This search looked for the biaxial strain in the (0001) plane that brought the volume per atom of Ga3Sb2As (P3m1) to 28.41 Å³, with a tolerance of 0.04 Å³, using CHGNet 0.3.0 in the chgnet package. Calculations could be carried out only at 0, +1, +2 and +3 %.

A first calculation was made at +2 %. The result was 28.20 Å³. The current value was too low, and stretching a crystal usually gives it more volume. Accordingly, +3 % was chosen as the next setting. Its run gave 28.40 Å³. This met the tolerance, and no further runs were needed. In total, two runs were made.